**Picking one of the gallium-doped crystals by its substitution energy**

Here we ask which of 11 gallium-doped crystals comes within 0.100 eV of a substitution energy of -0.550 eV. Calculations with PBEsol in VASP 6.6.1 are run for one candidate after another.

From earlier calculations, we already know the change in volume per atom of each candidate. The table below lists these values.

| candidate | crystal structure | defect | change in volume (%) |
|---|---|---|---|
| GeSn3O8 | P2 | Ga-doped, cell of 24 atoms | -1.74 |
| SiGeSnN4 | Cc | Ga-doped, cell of 28 atoms | -1.77 |
| HgZnTe2 | P6_3mc | Ga-doped, cell of 32 atoms | 1.10 |
| MgZnO2 | P3m1 | Ga-doped, cell of 32 atoms | 0.86 |
| InAuSb2 | P3m1 | Ga-doped, cell of 36 atoms | 0.29 |
| MgZnSi2O6 | R3 | Ga-doped, cell of 40 atoms | 1.69 |
| CdSiTeC | P3m1 | Ga-doped, cell of 36 atoms | 0.17 |
| Zn2AuPtGe2 | R3m | Ga-doped, cell of 24 atoms | -0.13 |
| Ti4Sb3 | I-43d | Ga-doped, cell of 28 atoms | -1.33 |
| Si2Ge | P-3m1 | Ga-doped, +1% biaxial strain in the (0001) plane, cell of 24 atoms | 0.39 |
| SrSiO3 | cubic perovskite | Ga-doped, cell of 40 atoms | 2.67 |

For gallium-doped crystals, earlier results point to a simple trend: the change in volume per atom and the substitution energy tend to rise together, so a larger change in volume per atom mostly means a higher substitution energy. That trend guides our choice.

The first candidate is Ga-doped SrSiO3, and its substitution energy comes out at 3.168 eV. The result is above the target. We therefore move to a smaller change in volume per atom and try Ga-doped GeSn3O8 (-1.74 %), which gives 1.626 eV. That is too high, so next we take a crystal with a smaller change in volume per atom: Ga-doped SiGeSnN4, whose change in volume per atom is -1.77 %. It gives -0.575 eV. This is the crystal that meets the target, found after three runs.